We seek the biaxial strain in the (100) plane at which the volume per atom of Si10GeSn (Cm) reaches 20.347 Å³ within 0.050 Å³, using calculations with r2SCAN in VASP 6.6.1. Computations were restricted to -3, -2, -1 and 0 %.

At 0 %, the first run yields 21.334 Å³. Because stretching a crystal usually gives it more volume, a value that is too high calls for −1 %. This gives 20.998 Å³.

From a straight line through the last two results, the target lies at about −2.9 %. We run at −3 %, the nearest setting available, and obtain 20.340 Å³. The result matches the target of 20.347 Å³ within tolerance, and no further runs are needed.